**Status of the search among point defects in crystals that contain aluminium for a wanted maximum gap near the Fermi level**

Among 13 point defects in crystals that contain aluminium, I am looking for one with a maximum gap near the Fermi level of 2.2 eV, within 0.1 eV. I calculate the maximum gap near the Fermi level one candidate at a time with LDA in VASP. Earlier calculations already provide the distance to the site's neighbours of each candidate. I list these values here.

| candidate | crystal structure | defect | mean distance to neighbours (Å) |
|---|---|---|---|
| Al3As2P | P3m1 | Ti-doped, cell of 36 atoms | 2.4547 |
| LaScAlBiO6 | R3 | Zn-doped, cell of 40 atoms | 2.0455 |
| GaAlN2 | P3m1 | 12.5% Sn | 2.0939 |
| Al2InN3 | Cm | 25% Si | 1.7906 |
| YScAlN3 | P3m1 | Cd-doped, cell of 24 atoms | 2.3729 |
| AlInCu2O4 | P2/m | 12.5% As | 2.4598 |
| Al5Ga3N8 | Cm | 6.25% C | 1.9424 |
| Al5GaSb6 | P3m1 | Sn-doped, cell of 36 atoms | 2.8369 |
| Sc2AlN3 | Cmcm | Ga-doped, cell of 24 atoms | 2.1830 |
| Al2GaP3 | P3m1 | Cd-doped, cell of 24 atoms | 2.4836 |
| AlN | wurtzite | Cd-doped, cell of 36 atoms | 2.1460 |
| Al6As5P | Cm | Sb-doped, cell of 24 atoms | 2.5738 |
| ScZnAlO4 | R3m | Ti-doped, cell of 28 atoms | 2.0416 |

For point defects in crystals that contain aluminium, the maximum gap near the Fermi level is mostly smaller where the distance to the site's neighbours is larger, according to earlier results. This guided my choice.

1. First I calculated Cd-doped YScAlN3, and the maximum gap near the Fermi level is 0.7 eV.
2. The value is too low. So the next pick is Ti-doped ScZnAlO4, whose distance to the site's neighbours is smaller, at 2.0416 Å. It gives 3.1 eV.
3. A straight line through the last two results puts the target at a distance to the site's neighbours of about 2.1658 Å. Of the remaining candidates, Ga-doped Sc2AlN3 comes nearest (2.1830 Å), and it gives 0.3 eV.
4. Drawing a straight line through the two latest results suggests a distance to the site's neighbours of roughly 2.0870 Å. The closest remaining crystal is GaAlN2 with 12.5% Sn, at 2.0939 Å, which yields 2.3 eV.

I therefore ended the search here, since this is the crystal I set out to find.